# Finding the biaxial strain in the (010) plane that gives Co2MoB4 (Immm) a wanted mean nearest-neighbour distance

At which biaxial strain in the (010) plane does Co2MoB4 (Immm) have a mean nearest-neighbour distance of 1.9560 Å, within 0.0050 Å? We answer this question with vdW-DF-cx calculations in SIESTA. We can only run the calculations at -3, -1.5, 0, +1.5 and +3 %.

We begin with a run at 0 %, which gives 1.9331 Å.

So far the result is too low. We know that stretching a crystal usually moves its atoms apart. This points to +1.5 %, which yields 1.9587 Å.

This lies within the tolerance of the target, so the search ends after two runs.

If we interpolate between the runs, we find that exactly 1.9560 Å lies at about +1.34 %.